### Which biaxial strain in the (010) plane gives AlNi (C2/m) the wanted mean nearest-neighbour distance

LDA calculations in SIESTA 5.4.2 are used to find at which biaxial strain in the (010) plane the mean nearest-neighbour distance of AlNi (C2/m) equals 2.4174 Å, within 0.0030 Å. The accessible settings are limited to -2, -1, 0, +1 and +2 %, and no intermediate values can be run.

Starting at 0 %, the result is 2.4057 Å.

So far the result is too low, and stretching a crystal usually moves its atoms apart. This points to +1 % as the next setting, which yields 2.4192 Å.

Here the result falls within the tolerance, which concludes the search.

For exactly 2.4174 Å, interpolation between runs gives about +0.87 %.